For Nb3V3S8 (Pm), where does the density hit 4.553 g/cm³, to within 0.010 g/cm³, as we vary the biaxial strain in the (100) plane? We find out with PBEsol in GPAW. We're limited here, because the only settings available for a run are -1.2, 0, +1.2 and +2.4 %.

We start at 0 %, which gives 4.681 g/cm³.

The value so far is too high, and since stretching a crystal usually lowers its density, the next setting to try is +1.2 %, which gives 4.617 g/cm³.

Drawing a straight line through the last two points puts the target near +2.4 %, so we go to +2.4 %, the closest available setting, and get 4.552 g/cm³.

That is close enough, and with three runs made the search is finished.

If you want the whole sequence at a glance, every run so far is in the table below, in the order it was made.

```json
[
  {"strain (%)": 0, "density (g/cm³)": 4.681},
  {"strain (%)": 1.2, "density (g/cm³)": 4.617},
  {"strain (%)": 2.4, "density (g/cm³)": 4.552}
]
```